## Finding the biaxial strain in the (0001) plane that gives RuRe (P3m1) a chosen strain normal to the plane

The task was to set the biaxial strain in the (0001) plane so that RuRe (P3m1) had a strain normal to the plane of -1.98 %, within 0.20 %. Calculations with PET-OMat-S in UPET answered it. The available settings were -3, -1.5, +1.5 and +3 %. No others could be used.

We started at +1.5 %. The result was -1.01 %. A crystal that is stretched in a plane usually gets thinner across it. The value so far was too high, so this fixed the side to search. We ran +3 % and obtained -1.95 %. That met the tolerance. The search was over after two runs.